Using PBEsol in Quantum ESPRESSO 7.5, we search for the pressure that gives IrSn2 (fluorite) a volume per atom of 21.254 Å³, within 0.020 Å³. The choice is limited to 0, 1, 2 and 3 GPa, because runs were possible only at these settings.

A first run at 2 GPa results in 20.942 Å³.

Up to this point the value was too low. It is known that pressure lowers the volume per atom, so the search moved to 1 GPa and obtained 21.090 Å³.

From a straight line through the last two runs, the target should be reached near -0.1 GPa. The run at 0 GPa, the nearest available setting, gives 21.244 Å³.

The result lies close enough to 21.254 Å³ to count as a match, and the search stopped here.